This memo sets out a search for the strain along [100] under uniaxial stress giving Y3ScSi6N8O6 (Cm) a transverse strain of 0.225 % within 0.020 %, using PBEsol calculations in VASP. Only the settings -1, -0.5, +0.5 and +1 % are available for calculation.

Starting at +0.5 %, the value obtained is -0.114 %.

It is known that a crystal that is stretched in one direction usually shrinks across it. As the present value is too low, the next run uses -1 %, which returns 0.233 %.

The result is within tolerance of the target of 0.225 %, and the search closes here.